Calculations with HSE06 in VASP were made, one candidate at a time, to find which of 11 single layers had an electron affinity of 5.31 eV within 0.09 eV. The structures used here came from an earlier relaxation with PBE. Values of the band gap from earlier calculations are given below for all candidates.

```
candidate,band gap (eV)
VReSe4,1.49
Zr2TiSe2S4,1.18
PtPbSe4,0.49
ZnCdF4,6.19
MnCl2,4.75
CdCl2,5.33
PbI2,3.27
NiF2,6.11
MgSnI6,1.81
BaSn2PbF8,5.41
TaRhS4,1.11
```

Among single layers, earlier results had shown that the electron affinity was mostly smaller where the band gap was larger. The candidates were picked with this in mind. First, VReSe4 was calculated: 4.04 eV. Being too low, the result pointed to a smaller band gap. TaRhS4 (1.11 eV) was calculated next and gave 5.34 eV. Its result matched 5.31 eV within the tolerance, which made it the crystal looked for.